The question is which biaxial strain in the (0001) plane gives AlGaPN (P3m1) a strain normal to the plane of 0.994 %, within a tolerance of 0.100 %. Each step is a calculation with PBEsol, carried out in Quantum ESPRESSO. Because runs can only be performed at -2, -1, +1 and +2 %, the question comes down to choosing among these settings.

At +1 %, the opening run comes out at -0.553 %. So far the result is too low. Physics offers a guide here: a crystal that is stretched in a plane usually gets thinner across it. Following that hint, the next run uses -2 % and yields 0.960 %. At -2 %, with 0.960 %, the target is reached after two runs.